# Determination of the share of In replaced by Al at which InO (I4/mmm) attains a specified mean nearest-neighbour distance

At which share of In replaced by Al does the mean nearest-neighbour distance of InO (I4/mmm) come to 2.0083 Å, to within 0.0100 Å? This is answered here by r2SCAN calculations using VASP. Runs are limited to the following settings: 0, 25, 50, 75 and 100 %.

The search is begun at 50 %, where 1.9803 Å is found. Too low a value is obtained, and with one run alone the direction cannot be judged. A second run at 100 % gives 1.9159 Å. A straight line through the last two runs reaches the target at about 28 %. The nearest available setting, 25 %, gives 2.0099 Å. The target of 2.0083 Å is thus reached within the tolerance, and the search ends here.